**Shear modulus among crystals of space group P-3m1**

Among 12 crystals of space group P-3m1, the one sought has a shear modulus of 10.6 GPa, allowing 0.7 GPa. Its shear modulus is obtained candidate by candidate with rVV10 in the unnamed code.

Known values of the mean nearest-neighbour distance from earlier calculations are collected for all candidates here.

\begin{tabular}{lr}
\hline
candidate & mean nearest-neighbour distance (Å) \\
\hline
Sc2Ge2Se5 & 2.76 \\
TaWS4 & 2.47 \\
Al2Cd2Se5 & 2.54 \\
TaWSe4 & 2.60 \\
PtTeSe & 2.67 \\
YI & 3.14 \\
SnPb2I6 & 3.27 \\
PtSn3Se8 & 2.73 \\
Sc2Ge2Te5 & 2.96 \\
ZnCdC2N4 & 1.50 \\
TaWTe4 & 2.80 \\
NbTeSe & 2.73 \\
\hline
\end{tabular}

In earlier results for crystals of space group P-3m1, crystals whose mean nearest-neighbour distance is larger mostly had a lower shear modulus. The search follows this rule within the family.

The search opens with NbTeSe, whose shear modulus comes out as 22.0 GPa. With the result too high, SnPb2I6 is chosen for its larger mean nearest-neighbour distance of 3.27 Å. It returns 8.0 GPa. Linear estimate: a mean nearest-neighbour distance near 3.17 Å. The closest remaining candidate is YI, at 3.14 Å, with a result of 10.7 GPa. With this result, the crystal sought has been found, and the search stops after three runs.